**Search over strain along [001] under uniaxial stress for a chosen effective hole mass of TiO2 (P4_2/mnm)**

Target: an effective hole mass of 3.624 mₑ for TiO2 (P4_2/mnm), within 0.200 mₑ. Setting varied: strain along [001] under uniaxial stress. Each run is calculated with PBE+D3(BJ)-ATM in the unnamed plane-wave code. The set of permitted settings is limited to -2.4, -1.6, -0.8 and 0 %.

Starting at 0 %, the run returns 2.968 mₑ.

With the first run at an end of the range and its value too low, only one direction is left to explore. The workflow continues with -1.6 %: 4.469 mₑ.

The last two runs define a straight line that meets the target at about -0.70 %. The nearest possible setting, -0.8 %, yields 3.491 mₑ.

That lies within the tolerance, which ends the search.